The target is a band gap of 0.662 eV, with a tolerance of 0.080 eV. There are 12 crystals of two elements to choose from. We calculate them one at a time, with LDA in GPAW with local orbitals. All structures had been relaxed in advance. That relaxation used r2SCAN+D3(BJ), a different method. The mean atomic mass does not need to be calculated. The table below gives it for every candidate.

| candidate | mean atomic mass (u) |
|---|---|
| As2Te3 (Pnma) | 106.5 |
| HgF (wurtzite) | 109.8 |
| TeBr2 (rutile) | 95.8 |
| TiSe2 (P6_3mc) | 68.6 |
| HfSe2 (CdI2 type) | 112.1 |
| PbF4 (I4/mmm) | 56.6 |
| BiS2 (C2/m) | 91.0 |
| HgF (rock salt) | 109.8 |
| PI5 (P4/nmm) | 110.9 |
| HfTe2 (CdI2 type) | 144.6 |
| HfS2 (CdI2 type) | 80.9 |
| H2Se (P4_2nm) | 27.0 |

The mean atomic mass is a good guide here. For crystals of two elements, earlier results show that a higher mean atomic mass mostly means a smaller band gap. We choose candidates with this in mind.

Our first choice is PbF4. For it we obtain 1.886 eV. The result is above what we want. We turn to TeBr2, which has a higher mean atomic mass of 95.8 u. Its calculation gives 0.541 eV. By a straight line through the last two points, the target lies near 92.3 u in mean atomic mass. BiS2 (91.0 u) is nearest and gives 0.927 eV. This search ends without finding the wanted crystal. The results so far narrow the mean atomic mass down to a range. The search rule narrows it in the same way. That range runs from 91.0 u to 95.8 u. No untried candidate has a mean atomic mass inside it. The closest we came was TeBr2, at 0.541 eV.